### Target maximum zone-centre phonon frequency without LO shift: candidates from crystals that contain aluminium

Runs with PBEsol in VASP 6.6.1 are made on 8 crystals that contain aluminium, one candidate at a time, to find one with a maximum zone-centre phonon frequency without LO shift of 1611 cm⁻¹ to within 20 cm⁻¹.

Earlier calculations give the following values of volume per atom for the candidates.

| candidate | structure | volume per atom (Å³) |
|---|---|---|
| AlIn3Pt2 | Cmmm | 20.48 |
| AlB3As4 | Amm2 | 15.94 |
| Al4SbP3 | P-43m | 22.45 |
| ScAlInN3 | Imm2 | 10.78 |
| LuYMgAl | F-43m | 23.34 |
| Sr2TaAlO6 | I4/m | 11.76 |
| LaAlH6 | R-3m | 9.33 |
| Al2Mo | Fmmm | 15.33 |

As a guide: in earlier results for crystals that contain aluminium, a larger volume per atom usually came with a lower maximum zone-centre phonon frequency without LO shift.

First up is AlIn3Pt2, which gives 259 cm⁻¹. That is too low, so a crystal with a smaller volume per atom is next: LaAlH6, whose volume per atom is 9.33 Å³. It gives 1623 cm⁻¹. This is the crystal we were looking for, so the search stops here.